### Log: in-plane stress of CoNiRuSi6 (P3m1) as a function of biaxial strain in the (0001) plane

Target for CoNiRuSi6 (P3m1): an in-plane stress of 2.6 GPa, within 0.2 GPa. I change the biaxial strain in the (0001) plane and calculate each setting with PET-OMat-S in UPET 0.3.1. Runs are possible at -1.5, -0.75, +0.75 and +1.5 % and at no other setting.

Run 1 at -1.5 %: -2.2 GPa. So far the result is too low. I know that more stretching needs more tensile stress, so the next setting to try was -0.75 %. It gave -1.0 GPa. Drawing a straight line through the last two points puts the target near +1.50 %. At +1.5 %, the nearest available, the result is 2.7 GPa. Good enough: the result is within tolerance, and I made three runs in total.